Goal: among 9 crystals of four elements, one with a transverse speed of sound of 3.362 km/s, within 0.070 km/s. Candidates run one by one with r2SCAN in the unnamed plane-wave code.

Earlier calculations give the volume per atom of each candidate:

| candidate | structure | volume per atom (Å³) |
|---|---|---|
| Li2In2SeS3 | C2 | 23.66 |
| MgSc2HfO6 | R3 | 11.58 |
| Sc7Ga5Ge6O30 | P1 | 12.00 |
| TiTa3Al2C2 | P3m1 | 14.13 |
| Nb3V3CoRh | R3 | 14.78 |
| Ga2In2SbP3 | Cmm2 | 24.98 |
| ZrTiNi2Ge2 | P-4m2 | 15.80 |
| ZrHf2CN2 | P-3m1 | 12.06 |
| Sc2FeGe2Sn4 | I4/mmm | 21.23 |

The choice is guided by earlier results for crystals of four elements: where the volume per atom is larger, the transverse speed of sound is mostly lower.

The first candidate, ZrHf2CN2, gives 4.046 km/s. The result is too high, so Nb3V3CoRh follows, its volume per atom larger at 14.78 Å³. Result 3.369 km/s. This is the crystal sought, found after two runs.